## Crystals that contain carbon: search for a prescribed minimum direct gap

Among 10 crystals that contain carbon, which one has a minimum direct gap of 2.71 eV, to within 0.08 eV? Candidates are calculated one after the other with LDA in VASP.

For all candidates, the formation energy has already been calculated. The values are collected below.

| candidate | structure | formation energy (eV/atom) |
|---|---|---|
| Si11C | R3 | 0.09 |
| NaAlH2CO5 | Imma | -2.17 |
| Si4GeC5 | I-4m2 | -0.12 |
| TiSiC2 | P6_3mc | -0.07 |
| ZrSiC2 | Cm | -0.10 |
| TiSi3C4 | P3m1 | -0.16 |
| SiSnCO6 | P2 | -1.93 |
| B2SeC | I-42d | 0.04 |
| GeSnC6 | P-42m | 1.22 |
| Al2CO | P-6m2 | -1.40 |

The selection of candidates is guided by earlier results for crystals that contain carbon, in which a higher formation energy mostly goes with a smaller minimum direct gap. The first candidate is NaAlH2CO5, whose minimum direct gap comes out as 5.15 eV. Since the result exceeds the target, the next candidate should have a higher formation energy. TiSi3C4, at -0.16 eV/atom, is selected and yields 1.05 eV. The value lies below the target. The search therefore moves to Al2CO, whose formation energy of -1.40 eV/atom is lower, and obtains 1.87 eV. Since the result falls short of the target, the next candidate should have a lower formation energy. SiSnCO6, at -1.93 eV/atom, is selected and yields 2.70 eV. The value agrees with the target of 2.71 eV within the tolerance, so this crystal is the one being looked for.